## Finding the right biaxial strain in the (001) plane for the density of Ba2SrTi3O9 (Cm)

The aim was a density of 5.624 g/cm³ for Ba2SrTi3O9 (Cm), within 0.009 g/cm³, by adjusting the biaxial strain in the (001) plane. All runs were PBE calculations in VASP. The calculations can only be run at -1, -0.5, 0, +0.5 and +1 %.

A first calculation at +0.5 % came out at 5.483 g/cm³. So far the value had come out too low. As stretching a crystal usually lowers its density, the sensible next step was 0 %, and that run gave 5.530 g/cm³. Fitting a straight line to the last two runs points to about −1.00 %. The run at −1 %, as close to that as the settings allow, gave 5.622 g/cm³. That falls within the tolerance, so no further runs were needed.